### Screening crystals of space group P3m1 that contain germanium for a wanted value of density of states near the Fermi level

I want to find, among 13 crystals of space group P3m1 that contain germanium, one with a density of states near the Fermi level of 0.659 states/eV per atom within 0.030 states/eV per atom. Each candidate is calculated separately with PBEsol in VASP.

From earlier calculations, the candidates have the following volumes per atom.

```
candidate,volume per atom (Å³)
TaVGe,16.0
MoGeSnC,18.0
BeGeBi2,27.5
Si2Ge5Sn,23.3
Si4Ge3Sn,22.5
Cu2GeTe2S,19.2
Co2NiSiGe,12.0
Si2Ge3C,18.1
MnCoMo2Ge2,13.6
Si4GeSnC4,13.1
NbGaGeC,15.9
BeGeSb2,25.0
Co2Ni2SiGe,10.8
```

In earlier results for crystals of space group P3m1 that contain germanium, the density of states near the Fermi level is mostly lower when the volume per atom is larger. This tells me which candidate to try.

I begin with BeGeSb2 and get a density of states near the Fermi level of 0.164 states/eV per atom. The value is too low, so the next candidate is NbGaGeC, with a smaller volume per atom of 15.9 Å³. It yields 0.443 states/eV per atom. Since that falls short, I pick Co2Ni2SiGe, with the smaller volume per atom of 10.8 Å³. Its result is 0.759 states/eV per atom. A straight line through the last two results puts the target at a volume per atom of about 12.4 Å³. Of the crystals left, Co2NiSiGe comes nearest (12.0 Å³), and it gives 0.789 states/eV per atom. The value for Co2NiSiGe moved the wrong way. The volume per atom is clearly not the only thing that counts, and I continue. To bring the value down I need a larger volume per atom, so I calculate MnCoMo2Ge2 (13.6 Å³) and find 0.643 states/eV per atom. That matches the target of 0.659 states/eV per atom within the tolerance, so I stop here.